## Tuning the strain normal to the plane of IrO2 (rutile) by biaxial strain in the (001) plane

This study addressed the biaxial strain in the (001) plane required for a strain normal to the plane of −1.490 % in IrO2 (rutile), within 0.100 %. The strain normal to the plane was calculated with PBE using CP2K 2026.2. Only the settings -2.4, -1.2, +1.2 and +2.4 % were available for the calculations.

A first calculation was performed at −1.2 % and yielded 0.727 %.

The value obtained so far was too high. Since a crystal that is stretched in a plane usually gets thinner across it, the search moved to +2.4 %, which gave −1.490 %. With this value within the tolerance, the search ended.